At which share of Se replaced by S does the band gap of CsYHgSe3 (Cmcm) reach 1.406 eV, within 0.030 eV? We answer this with calculations using WC in Quantum ESPRESSO. The geometry of each crystal comes from an earlier relaxation with r2SCAN, a separate method. Runs are available at 0, 16.7, 50, 83.3 and 100 % and at no other settings.

A first calculation at 83.3 % yields 1.743 eV. The value is above the target, but a single run does not show the direction. A second run at 16.7 % gives 1.402 eV.

That result is close enough to 1.406 eV, and we can stop. If we interpolate between our runs, the setting that gives exactly 1.406 eV is about 17.5 %.